## Setting the mean nearest-neighbour distance of Sc2AlInN4 (P2/m) through the biaxial strain in the (001) plane

Here is the question. At which biaxial strain in the (001) plane does the mean nearest-neighbour distance of Sc2AlInN4 (P2/m) reach 2.1447 Å, within 0.0009 Å? We answer it with LDA calculations in VASP. There are runs at -1.5, -1, -0.5 and 0 %. Those are the only settings we can use.

The first run is at 0 %. It gives 2.1612 Å. Right now we are too high. From physics, stretching a crystal usually moves its atoms apart. So the next run should use -0.5 %. That run gives 2.1555 Å. From a straight line through the last two runs, the target sits at roughly -1.45 %. Running at -1.5 %, the closest option, gives 2.1441 Å. This is close enough to 2.1447 Å. We are done, after three runs.